# Finding the biaxial strain in the (0001) plane that gives Zr2HfTi2N5 (R3m) the wanted density

At which biaxial strain in the (0001) plane does the density of Zr2HfTi2N5 (R3m) reach 7.756 g/cm³, within 0.010 g/cm³? We answered this with calculations using MACE-MPA-0 in MACE 0.3.16. Calculations are available only at -1.5, -0.75, 0, +0.75 and +1.5 %, so the answer is limited to these settings.

At 0 %, the starting point, the result is 7.888 g/cm³. Given that stretching a crystal usually lowers its density, a value that is too high points toward +0.75 %, and the run there gave 7.821 g/cm³. A linear estimate from the last two runs points to about +1.48 %. We used +1.5 %, as near to this as possible, and found 7.753 g/cm³. This is within the tolerance, which ends the search after three runs.

All of these runs are collected in the following table in the order in which they were carried out.

\begin{tabular}{lr}
\hline
strain (\%) & density (g/cm³) \\
\hline
0 & 7.888 \\
0.75 & 7.821 \\
1.5 & 7.753 \\
\hline
\end{tabular}